Which of the crystals of space group F-43m has the degree of spin polarisation near the Fermi level we want

We search 10 crystals of space group F-43m for a degree of spin polarisation near the Fermi level of 41.63 %, within 3.00 %, calculating one candidate at a time with PBEsol in FLEUR. The geometry comes from another method: we relax each crystal structure with PBE before computing anything else.

Here is the mean atomic mass for all the candidates, known before we begin:

| candidate | mean atomic mass (u) |
|---|---|
| CoNi2Pd | 70.7 |
| Mn2FeCo | 56.2 |
| FeCoNi2 | 58.0 |
| MnCoNiGe | 61.3 |
| AlNiCuRu | 62.6 |
| GdZnHgPt | 154.6 |
| MnCoNiPb | 94.9 |
| FeCoPt2 | 126.2 |
| GaFeNiPt | 94.8 |
| GdAgHgPt | 165.2 |

Here the mean atomic mass helps us. For crystals of space group F-43m, earlier results show that a higher mean atomic mass mostly means a lower degree of spin polarisation near the Fermi level, so we pick candidates accordingly.

1. Our first calculation, for FeCoNi2, gives a degree of spin polarisation near the Fermi level of 70.34 %.
2. The result is above the target, so we go for a higher mean atomic mass. With MnCoNiPb, at 94.9 u, we get 42.65 %.

So this is the crystal we are looking for, and we stop after two runs.